Search among 14 crystals that contain manganese for a net spin moment per atom of 0.44 μB (tolerance 0.06 μB). Each candidate run separately, PBEsol in Quantum ESPRESSO.

Candidates with their mean nearest-neighbour distance, as calculated before:

| candidate | structure | mean nearest-neighbour distance (Å) |
|---|---|---|
| NaMnPO4 | Pnma | 1.74 |
| SrMnO3 | P6_3/mmc | 2.05 |
| Sr3Mn2O8 | R-3m | 1.86 |
| MnSi | P2_13 | 2.26 |
| Ba2MnFeO6 | P4/mmm | 2.11 |
| MgMnTeSe | Pmm2 | 2.59 |
| MnFe2CoNi4 | Pmmm | 2.44 |
| MnAu2 | I4/mmm | 2.74 |
| MnO2 | Pnma | 1.88 |
| MnCr4FeS8 | F-43m | 2.32 |
| MnNi2Sn | Heusler | 2.58 |
| LiMnO2 | Fddd | 1.94 |
| Mn6AlCuC2 | P4/mmm | 2.04 |
| Rb2MnF4 | I4/mmm | 2.29 |

Guide for the search: in earlier results for crystals that contain manganese, net spin moment per atom mostly rises with mean nearest-neighbour distance, a larger mean nearest-neighbour distance going with a larger net spin moment per atom. Run 1, LiMnO2: net spin moment per atom 0.00 μB. Below target, so larger mean nearest-neighbour distance next: MnSi, mean nearest-neighbour distance 2.26 Å, gives 0.46 μB. This crystal fits. No further candidates checked.